## Searching crystals of space group Pnma that contain nickel for a chosen density

We looked among 14 crystals of space group Pnma that contain nickel for one whose density came to 3.88 g/cm³, within 0.20 g/cm³, calculating one candidate after another with MACE-MPA-0 in MACE. For each candidate, the mean atomic mass was known beforehand:

```
candidate	mean atomic mass (u)
NiSn	89
YAl3Ni	46
NiGe	66
Ni2Ge	63
MnNiSi	47
CeNiSn	106
MgNi2P	43
Co2NiB	47
TiNiGe	60
NiSi	43
TaNiB2	65
Al3Ni	35
Ni3Sn2	83
TiNiSi	45
```

Among crystals of space group Pnma that contain nickel, a higher mean atomic mass had mostly gone together with a higher density in earlier results. The search made use of this. The search began with TiNiGe, which gave 7.02 g/cm³. The value was too high, pointing to a lower mean atomic mass. The next candidate, Al3Ni with 35 u, gave 3.99 g/cm³. The match was close enough to 3.88 g/cm³, and the search among the crystals ended with this one.